Which of the crystals that contain bismuth has the wanted band gap

Among 11 crystals that contain bismuth, which one reaches a band gap of 1.5 eV, to within 0.1 eV? Candidates are calculated one by one with r2SCAN in VASP. Before these calculations, all structures were relaxed with PBE.

The mean atomic mass of each candidate is already known and is listed below.

\begin{tabular}{lrr}
\hline
candidate & structure & mean atomic mass (u) \\
\hline
YBiO4 & I4\_1/amd & 60 \\
GaPb6Bi & R-3m & 190 \\
GaIn3Bi4 & P-43m & 156 \\
TaBiC2 & P3m1 & 103 \\
AlBiTeO2 & I4mm & 79 \\
Na2BiSbO4 & C2 & 55 \\
Li3Bi2PS6 & P-3m1 & 55 \\
Pt6BiSb & I4mm & 188 \\
Al2BiSb & I-42d & 96 \\
Ti3Bi4O12 & I4/mmm & 62 \\
Tb2BiO2 & I4/mmm & 112 \\
\hline
\end{tabular}

For crystals that contain bismuth, earlier results suggest that a higher mean atomic mass mostly goes with a smaller band gap, and the choice of candidates follows this.

YBiO4 is calculated first and gives 1.2 eV. That is too low, so the next candidate should have a lower mean atomic mass: Na2BiSbO4, with 55 u. It gives 1.5 eV. The search is complete after two runs, since this crystal is the one that was looked for.